Question: which of 12 crystals of four elements has a bulk modulus of 219.3 GPa, within 8.0 GPa? The bulk modulus is calculated with LDA in the unnamed code, one candidate at a time. Earlier calculations give the mean nearest-neighbour distance of each candidate:

| candidate | mean nearest-neighbour distance (Å) |
|---|---|
| Cs2TiI5Br (I4mm) | 2.9162 |
| Sc6GaInN8 (Immm) | 2.1867 |
| AlGa4In3Sb8 (R3m) | 2.6551 |
| Zn2Cd2Te3Se (R3m) | 2.6030 |
| SiGe2SnO8 (Cmm2) | 1.8345 |
| Zn5CdS5O (P3m1) | 2.2234 |
| MnInNiRh (Pmmm) | 2.6239 |
| LaAl2BiO6 (P4/mmm) | 2.0163 |
| CaSn2PbO6 (P4/mmm) | 2.1606 |
| NiCuPdSb (Pmmm) | 2.6273 |
| Mn6ZnGeC2 (P4/mmm) | 2.0070 |
| Mg4ZnCdSe6 (P3m1) | 2.5136 |

For crystals of four elements, earlier results indicate that the bulk modulus is mostly lower where the mean nearest-neighbour distance is larger. The search uses this to decide which candidate to try.

The search starts with AlGa4In3Sb8. The result is 51.3 GPa. This is too low. The next candidate is LaAl2BiO6, whose mean nearest-neighbour distance is smaller, at 2.0163 Å. It gives 220.3 GPa. That matches 219.3 GPa. Search done after two runs.